### Target density of states near the Fermi level among crystals that contain ruthenium

The task is to find, among 11 crystals that contain ruthenium, a crystal with a density of states near the Fermi level of 0.320 states/eV per atom, within 0.030 states/eV per atom. Candidates are calculated one at a time with r2SCAN in VASP 6.6.1. The crystal structures had been relaxed beforehand with PBE. Known values of mean atomic mass for all candidates are given below.

| candidate | mean atomic mass (u) |
|---|---|
| BaSrTiRuO6 (F-43m) | 46.99 |
| CoCuRu2 (P-6m2) | 81.15 |
| Al4CuRu (I422) | 45.42 |
| AlAgRhRu (F-43m) | 84.71 |
| SrRuO3 (Imma) | 47.34 |
| TaRuO4 (Cmmm) | 57.67 |
| Co2NiRu3 (P-3m1) | 79.96 |
| Ni3RuSi3Ge (Pm) | 54.25 |
| Sr2TiRuO6 (P4/mmm) | 42.02 |
| Sr2RuS2O2 (Imm2) | 53.20 |
| ZrRuN (Pmn2_1) | 68.77 |

As a guide, earlier data on crystals that contain ruthenium show that the density of states near the Fermi level is mostly higher for those whose mean atomic mass is higher.

The search starts with CoCuRu2, which gives 0.820 states/eV per atom.

The value lies above the target, so Ni3RuSi3Ge, whose mean atomic mass is lower at 54.25 u, is calculated next. It gives 0.217 states/eV per atom.

Drawing a straight line through the two latest results gives a mean atomic mass of roughly 58.84 u. Among the candidates left, TaRuO4 (57.67 u) is closest and gives 0.334 states/eV per atom.

The search ends here, since this crystal meets the target within the tolerance.